The goal is to find, among 14 crystals of four elements, a crystal whose minimum direct gap is 1.68 eV to within 0.10 eV. The minimum direct gap was computed with PBEsol in the unnamed plane-wave code, candidate by candidate. For each candidate, the formation energy is already available from earlier calculations:

| candidate | structure | formation energy (eV/atom) |
|---|---|---|
| AlGaAu2O4 | R-3m | -1.571 |
| MgHfTiO5 | Amm2 | -3.183 |
| CuAg2PS4 | I-4 | -0.241 |
| RbKAl2Br8 | Cmmm | -1.373 |
| Zr2SiGeO8 | I-4 | -2.903 |
| ScAlGa2O6 | P1 | -2.579 |
| Na6WSiO8 | P2 | -2.060 |
| Mg2GaAgSe4 | I-42m | -0.808 |
| Zr3SnPb2O9 | P-3m1 | -2.449 |
| Sr2LiReO6 | Fm-3m | -2.434 |
| Bi2SeCl2O | P-4m2 | -0.669 |
| ZnInAsTe | R3m | -0.288 |
| SrLa3As3S | P-6m2 | -1.364 |
| HfTi2GeO8 | Pm | -2.767 |

Looking at earlier results for crystals of four elements, those with a higher formation energy tend to have a smaller minimum direct gap. I used that to pick candidates.

First up: CuAg2PS4, with a minimum direct gap of 1.16 eV. The value falls short, so the search moves to a lower formation energy. Bi2SeCl2O, with -0.669 eV/atom, comes out at 1.36 eV. A straight line through the last two results puts the target at a formation energy of about -1.354 eV/atom. Of the candidates left, SrLa3As3S is closest (-1.364 eV/atom), and it gives 0.95 eV. SrLa3As3S went in the opposite direction to what the formation energy suggested, so the formation energy is only a rough guide. Since the result is below the target, I picked a crystal with a lower formation energy, Na6WSiO8 with -2.060 eV/atom, and got 3.06 eV. Drawing a straight line through the previous two points, the target should be near a formation energy of -1.605 eV/atom. The nearest remaining candidate is AlGaAu2O4, at -1.571 eV/atom, which gives 1.68 eV. This one meets the target of 1.68 eV, so the search ends here after five runs.